This section finds the share of In replaced by Ga at which the band gap of InS (single layer) comes to 1.683 eV, within 0.040 eV, using calculations with PBE in VASP 6.6.1. Calculations are available only at 0, 33.3, 50, 83.3 and 100 %.

Starting at 100 %, the result is 2.404 eV. The search began at the end of the range of settings, where the result came out too high. This leaves settings on one side only. With 50 % the calculation gives 1.982 eV. The last two runs, joined by a straight line, point to about 15 %. The nearest setting on offer is 0 %. It gives 1.674 eV. That is close enough to the target of 1.683 eV, and the search stops here.

All the runs described above are collected in the following table, in the order they were carried out.

```
share replaced (%)  band gap (eV)
100                         2.404
50                          1.982
0                           1.674
```